Using PW91 in SIESTA 5.4.2, we determine at which strain along [100] under uniaxial stress the Fermi velocity of ZnPd (P4/mmm) comes to 10.90 ×10⁵ m/s, within 0.02 ×10⁵ m/s. For this question, results exist at -2, -1, 0, +1 and +2 % only.

At 0 %, the starting point, the result is 11.24 ×10⁵ m/s. The value is above the target. One run alone does not show the direction, so we try +1 % next and obtain 11.11 ×10⁵ m/s.

From the last two runs, a linear estimate places the target at roughly +2.6 %. The next run is at +2 %, the closest available setting, and yields 10.91 ×10⁵ m/s. Since this lies within the tolerance, the search is finished.